Out of 10 crystals that contain aluminium, one is sought whose band gap equals 1.0 eV within 0.1 eV. The band gap is computed candidate by candidate with LDA in GPAW 26.7.0. All calculations start from structures that had been relaxed with PBEsol.

The table below lists the candidates together with their mean atomic mass, which is already known.

```
candidate,mean atomic mass (u)
TaNbAl2Pb4O12 (I4/mmm),67
La2AlBiO6 (P4/mmm),61
Al6TeO12 (R-3),25
ScAlN2 (Pmm2),25
YAl2GaN4 (P-42m),34
AlGaSbP (Pmm2),62
Al2NiCu2Ag3 (Amm2),70
ScAlGaInS6 (Cm),45
Sr2TaAlO6 (P4/mmm),48
AlCd2CuTe4 (I-42m),103
```

In crystals that contain aluminium, the band gap and the mean atomic mass have mostly varied in opposite directions in earlier results. The search relies on this tendency when choosing candidates.

The first candidate is Al2NiCu2Ag3. Its band gap comes out as 0.0 eV. The result is below the target. Moving to a lower mean atomic mass leads to Sr2TaAlO6, whose mean atomic mass is 48 u. The calculation gives 1.0 eV. With this result the sought crystal is found. The search is complete.